Exercise: adjusting the share of Zn replaced by Mg to set the density of Zn4CdTe5 (Cm)

Using VASP with PBEsol, we search for the share of Zn replaced by Mg at which the density of Zn4CdTe5 (Cm) equals 4.534 g/cm³ within 0.070 g/cm³. Calculations are possible at 0, 12.5, 62.5, 87.5 and 100 %, but not at any setting in between.

The first calculation is made at 62.5 % and gives 4.736 g/cm³. The value is too high. A second run, at 87.5 %, is needed to see which direction helps, and it gives 4.369 g/cm³. Between 62.5 % and 87.5 % the result passes through 4.534 g/cm³, but neither setting gives a value within the tolerance. The nearer one is 87.5 %, with 4.369 g/cm³. On a straight line between the two results, the target would sit at approximately 76 %.